Which biaxial strain in the (111) plane gives CaS (rock salt) the wanted maximum zone-centre phonon frequency without LO shift

The question was at which biaxial strain in the (111) plane the maximum zone-centre phonon frequency without LO shift of CaS (rock salt) reached 208 cm⁻¹, within 1 cm⁻¹. We answered it with PBE calculations in VASP 6.6.1. The answer had to come from runs at -1.2, 0, +1.2 and +2.4 %. Those were the only settings allowed.

At 0 %, the first run gave 215 cm⁻¹. The value lay above the target. One run could not tell us which way to move. At +1.2 %, we got 208 cm⁻¹. This lay within the tolerance of the target, so we stopped.